The biaxial strain in the (001) plane at which the mean nearest-neighbour distance of Ti2AlCu (P4/mmm) reaches 2.7137 Å, within 0.0004 Å, was determined from PET-OMAD-S calculations performed with UPET 0.3.1. The search is limited to the values -1, -0.5, 0, +0.5 and +1 %, at which calculations can be performed.

The first calculation, performed at 0 %, yielded 2.7088 Å. The value obtained so far was too low. Since stretching a crystal usually moves its atoms apart, the search moved to +1 %, which gave 2.7138 Å. The deviation from the target of 2.7137 Å is smaller than the tolerance, and the search was stopped at this point. Interpolation between the runs places a value of exactly 2.7137 Å at about +0.980 %.